Among 10 crystals that contain fluorine, the one with a density of 4.37 g/cm³, within 0.08 g/cm³, was sought by calculating one candidate after another with PBEsol in Quantum ESPRESSO. For every candidate, the table below gives the mean atomic mass, which was known beforehand.

```json
[
  {"candidate": "Sr2Ti2P2OF2 (I4/mmm)", "mean atomic mass (u)": 43},
  {"candidate": "BaSiF6 (R-3m)", "mean atomic mass (u)": 35},
  {"candidate": "Cs2HfF6 (P-3m1)", "mean atomic mass (u)": 62},
  {"candidate": "AlGaF6 (R-3)", "mean atomic mass (u)": 26},
  {"candidate": "Mg2MoAs2F (P-6m2)", "mean atomic mass (u)": 52},
  {"candidate": "KCdGeO3F (P-6m2)", "mean atomic mass (u)": 42},
  {"candidate": "Au5Cl4F (I4/mmm)", "mean atomic mass (u)": 115},
  {"candidate": "MgZnH2F2 (Cmmm)", "mean atomic mass (u)": 22},
  {"candidate": "K3SeF (Pm-3m)", "mean atomic mass (u)": 43},
  {"candidate": "Cs2TiF6 (P-3m1)", "mean atomic mass (u)": 48}
]
```

The choice of candidates was guided by a trend seen earlier for crystals that contain fluorine: where the mean atomic mass is higher, the density is mostly higher as well.

The search begins with MgZnH2F2, which gives a density of 3.44 g/cm³.

Since the result lies below the target, the next candidate has a higher mean atomic mass. It is Sr2Ti2P2OF2, at 43 u, and it gives 4.31 g/cm³.

This is the crystal the search was looking for, so no further candidates were examined.